# Adjustment of thickness of a hydrogen-capped film with (110) faces to set the electron affinity of SiC (zinc blende)

This section determines, by r2SCAN calculations in VASP, the thickness of a hydrogen-capped film with (110) faces that brings the electron affinity of SiC (zinc blende) to 2.39 eV within 0.04 eV. The atomic positions and cell shapes come from an earlier relaxation with PBEsol. The set of permitted settings is restricted to 4.6, 7.7, 10.8 and 13.9 Å.

At 13.9 Å the calculation yields 3.25 eV. An extreme setting was used first and gave a value above the target. The search is thus confined to the settings on the opposite side, of which 10.8 Å is taken next. It yields 3.12 eV.

Since the value approached the target without reaching it, the setting is moved further, to 7.7 Å, giving 2.89 eV. Right direction, insufficient step. Next run at 4.6 Å: 2.37 eV. The result lies within the tolerance, so the search ends here.